**Ga2CdSe4 (I-4): biaxial strain in the (001) plane required for a target band gap**

For Ga2CdSe4 (I-4), the aim is a band gap of 1.914 eV, within 0.009 eV, by adjusting the biaxial strain in the (001) plane. Each run is calculated with r2SCAN in VASP. No settings other than 0, +1.5, +3 and +4.5 % were accessible to the calculations.

The search starts at 0 %, which gives 1.934 eV. The value from the first run, made at an extreme setting, exceeds the target. With the search thus confined to one side, +3 % follows and gives 1.812 eV.

Since the target falls between the results at 0 % and +3 %, the next run is at +1.5 %, which gives 1.912 eV. The search thus ends after three runs, the target of 1.914 eV being met within the tolerance.